Finding the biaxial strain in the (001) plane that gives Fe3CoNi5Pt3 (Pmm2) a chosen mean nearest-neighbour distance

The task is to find the biaxial strain in the (001) plane at which the mean nearest-neighbour distance of Fe3CoNi5Pt3 (Pmm2) reaches 2.532 Å, within 0.001 Å. Calculations with EAM in LAMMPS 22 Jul 2025 answer it. Only 0, +1, +2 and +3 % can be used. Other settings are not available for runs.

A first calculation at 0 % gives 2.539 Å.

No setting lies past the one used first. That first value was too high. The search can therefore move in one direction only. It moves to +1 %, which gives 2.533 Å. The target is met. The search ends here, after two runs.